We are given 14 films with (10-10) faces. We look for one whose ionisation energy equals 5.5 eV to within 0.2 eV. Each candidate is calculated separately with HSE06 in VASP. The crystal structures were relaxed beforehand with PBE. Before starting, we collect the band gap of each candidate. These results come from earlier calculations and appear in the table below.

```
candidate,crystal structure,film,band gap (eV)
InSb(10-10),wurtzite,8.1 Å,1.253
Y2Sc4Al3N9(10-10),–,"8 Å, Y at the surface",1.120
AlN(10-10),wurtzite,10.8 Å,3.807
CdTe(10-10),wurtzite,16.2 Å,1.829
PbS(10-10),P6_3mc,3.6 Å,1.427
HgS(10-10),P6_3mc,11.0 Å,1.174
HfSiO4(10-10),P6_3mc,5.1 Å,6.068
ScAl3O6(10-10),P-3m1,10.9 Å,4.653
Rb2SnF6(10-10),P-3m1,10.7 Å,7.571
ScAlN2(10-10),R-3m,5.3 Å,1.663
MgO(10-10),P6_3/mmc,9.1 Å,4.453
Al6As5P(10-10),P31m,18.1 Å,2.200
Sc2AlN3(10-10),–,"8 Å, Sc at the surface",1.607
ScAl2N3(10-10),P-3m1,9.1 Å,2.216
```

Among films with (10-10) faces, a larger band gap mostly goes with a higher ionisation energy. This is known from earlier results. It helps us choose the next candidate.

The search begins with ScAl3O6(10-10), which gives 7.3 eV.

Too high. Next comes ScAl2N3(10-10), with a smaller band gap of 2.216 eV. It yields 4.8 eV.

This is too low. So we choose a crystal with a larger band gap: AlN(10-10), with 3.807 eV. It gives 6.5 eV.

Step one is to fix the range. By the search rule and the results so far, the band gap of the wanted crystal lies between 2.216 eV and 3.807 eV. Step two is to compare the untried candidates with this range. No candidate falls within it. The closest result stays with ScAl2N3(10-10), at 4.8 eV.